Finding the biaxial strain in the (0001) plane that gives Al4Se3S (P3m1) the right band gap

At what biaxial strain in the (0001) plane does Al4Se3S (P3m1) arrive at a band gap of 1.13 eV, give or take 0.01 eV? The search below answers this with rev-vdW-DF2 calculations in CP2K 2026.2. The structures themselves were not optimized in this step but had already been relaxed with PBE+D3(BJ). Because runs can only be performed at -1.5, 0, +1.5 and +3 %, the question comes down to choosing among these settings.

The search begins at 0 %, where the result is 1.23 eV. Too high, then. With just one result there is no telling which way to turn, so the search tries −1.5 % next and obtains 1.33 eV. Fitting a straight line to the last two points puts the target near +1.5 %. At +1.5 %, the nearest setting available, the result is 1.13 eV. That falls inside the tolerance, which brings the search to a close.